PBEsol calculations in VASP are used to find the strain along [010] under uniaxial stress at which YVO3 (Imma) has a uniaxial stress of 3.92 GPa, to within 0.40 GPa. The available settings are -2, -1, +1 and +2 %, and no runs can be made at other values.

Run 1 at +1 % yields 1.96 GPa. Current value: too low. It is known that more stretching needs more tensile stress. This points to +2 % as the next setting, and it gives 3.74 GPa. This is within the tolerance, so the search ends.